The density of Sc2SeO2 (I4/mmm) depends on the pressure. We seek the setting that gives 4.8 g/cm³, within 0.1 g/cm³, using calculations with PBEsol in VASP 6.6.1. Only the settings 0, 5, 10 and 15 GPa may be used for runs. Intermediate values are not accessible.

The first run, at 0 GPa, gives 4.6 g/cm³. We know from physics that pressure raises the density. With the present value too low, the appropriate next setting is 5 GPa, and the calculation there gives 4.8 g/cm³. The result is within the tolerance, so the target of 4.8 g/cm³ is met and no further runs are needed.